The aim is to find the biaxial strain in the (001) plane at which the minimum direct gap of Sr2ZrTiO6 (P4/mcc) reaches 2.44 eV, to within 0.01 eV. This is answered with PBEsol calculations in VASP 6.6.1. The set of permitted settings is limited to 0, +1, +2 and +3 %, and any run must use one of these.

The first run, at 0 %, gives 2.64 eV. Next is +1 %, which gives 2.57 eV. It was chosen because the first run, at an extreme of the range, gave a value above the target, so only one side of the range was left to search. A straight line through the last two runs reaches the target at about +2.9 %. The nearest available setting is +3 %, which gives 2.44 eV. This falls within tolerance, so the search is complete after three runs.

The following table sets out all of the runs above, in the order in which they were performed.

```
strain (%)  minimum direct gap (eV)
0                              2.64
1                              2.57
3                              2.44
```